## Search among crystals of space group R3m that contain oxygen for a target volume per atom

Target: volume per atom of 14.17 Å³ (tolerance 0.10 Å³). Candidates: 12 crystals of space group R3m that contain oxygen. Method: SevenNet-0, SevenNet, one candidate per run.

Mean atomic mass is already known for each candidate:

```
candidate    mean atomic mass (u)
Zn3Cd2O5                       50
ZrSnPb2O6                      72
Sc2O3                          28
Mg2Zn3Cd2O7                    42
MgCd3SiSnO8                    45
InCuO2                         53
Al2O3                          20
GaInO3                         47
Ga6BiPO14                      40
FeRuO3                         41
ScGaO3                         33
Zn2Al2CdO6                     36
```

Among crystals of space group R3m that contain oxygen, a higher mean atomic mass has mostly gone with a larger volume per atom in earlier results, and the search uses this.

The search starts with MgCd3SiSnO8, which gives 12.73 Å³.

The result falls short of the target. The next choice, InCuO2, has a higher mean atomic mass of 53 u and gives 14.19 Å³.

Search complete: this crystal meets 14.17 Å³.